Ionisation energy as a selection criterion for films with (001) faces

The aim is to identify which of 11 films with (001) faces has an ionisation energy of 7.31 eV within 0.10 eV. Candidates are calculated one after another with PBE in VASP. These calculations were performed on structures that had already been relaxed at the PBEsol level. Below, each candidate is listed with its band gap from earlier calculations.

```
candidate	crystal structure	film	band gap (eV)
Hg2P3Cl(001)	C2/c	11.2 Å	0.34
MoPbO4(001)	I4_1/a	12.0 Å	2.53
LuVO4(001)	I4_1/a	11.0 Å	2.52
Mg5Zn2O7(001)	C2/m	13.2 Å	2.00
LiAlO2(001)	P4_12_12	9.4 Å	3.87
Sc2AlN3(001)	Immm	9.2 Å	0.88
HfO2(001)	I4_1/amd	10.5 Å	3.63
ZrSiO4(001)	I4_1/a	5.2 Å	4.22
Ge3Sn3S4O8(001)	–	8 Å, S at the surface	0.51
GeTe(001)	rock salt	10.7 Å	0.50
La2O3(001)	P-3m1	18.1 Å	3.99
```

Earlier results for films with (001) faces show that those with a larger band gap mostly have a higher ionisation energy. This is used to guide the choice of candidates.

The calculation of MoPbO4(001) is carried out first and gives 6.96 eV. A larger band gap is sought in the next candidate because the last result lies below the target. This leads to LiAlO2(001), with 3.87 eV, which gives 6.31 eV. The result for LiAlO2(001) moved away from the target, contrary to the rule of thumb, which shows that the band gap is not the only factor. The search is continued. A larger band gap is sought in the next candidate because the last result lies below the target. This leads to ZrSiO4(001), with 4.22 eV, which gives 7.37 eV. This is within the tolerance around the target of 7.31 eV, so this crystal is the one sought. The search is ended after three runs.